At which biaxial strain in the (10-10) plane does Al4GaInN6 (P3m1) have a band gap of 1.413 eV, within 0.020 eV? This is determined with LDA calculations in VASP. The available settings are limited to 0, +1, +2 and +3 %. No other values can be run.

A first calculation at 0 % yields 1.544 eV. The first run already used a setting at the end of the range, and its value came out too high. That leaves only the settings on one side of it, so the next run uses +2 %. It gives 1.275 eV. From a straight line through the last two points, the target lies near +1.0 %. At +1 %, the nearest setting, the result is 1.409 eV. With this result inside the tolerance, the search ends. It took three runs.